The question is which of 12 crystals of space group P3m1 has an elastic constant C12 of 52.46 GPa, within 0.80 GPa. The elastic constant C12 is calculated with Stillinger-Weber in LAMMPS 22 Jul 2025, one candidate at a time.

Earlier calculations give the volume per atom of every candidate, listed below.

| candidate | volume per atom (Å³) |
|---|---|
| ZnCdHg2Te2S2 | 27.8 |
| Cd3SeS2 | 25.8 |
| Zn3CdTe2Se2 | 26.7 |
| Zn4Hg4TeSe3S4 | 24.7 |
| Cd3HgTe2Se2 | 30.7 |
| Zn5CdTe3Se3 | 26.3 |
| Cd4Hg2Te3Se3 | 30.7 |
| Cd3Hg5S8 | 25.0 |
| Cd3TeS2 | 27.6 |
| Cd2SeS | 26.2 |
| Zn5Hg3S8 | 21.7 |
| Cd3Hg3Se5S | 27.4 |

To pick the next candidate, it helps that earlier results for crystals of space group P3m1 show the elastic constant C12 mostly falling as the volume per atom rises: a larger volume per atom tends to mean a lower elastic constant C12.

1. For Cd3Hg5S8, the first candidate, the calculation gives 46.13 GPa.
2. That is too low, so a crystal with a smaller volume per atom comes next: Zn4Hg4TeSe3S4, whose volume per atom is 24.7 Å³. It gives 52.59 GPa.

This crystal matches 52.46 GPa within tolerance, which ends the search.